Using G0W0@PBE in VASP, we search for the pressure that gives LiAlO2 (R-3m) a minimum direct gap of 9.572 eV, within 0.020 eV. Before these calculations, the structures were relaxed with a different method, PBEsol. Only the settings 0, 1.5, 3 and 4.5 GPa were available for the calculations.

The search begins at 0 GPa, with a result of 9.326 eV.

Our first run used the outermost setting there is, and the value it gave is too low. That leaves just one side to explore, so we move on to 3 GPa, which yields 9.576 eV.

The result is within the tolerance, so the search is complete after two runs in total.

If we interpolate between the runs, a value of exactly 9.572 eV would lie near 2.95 GPa.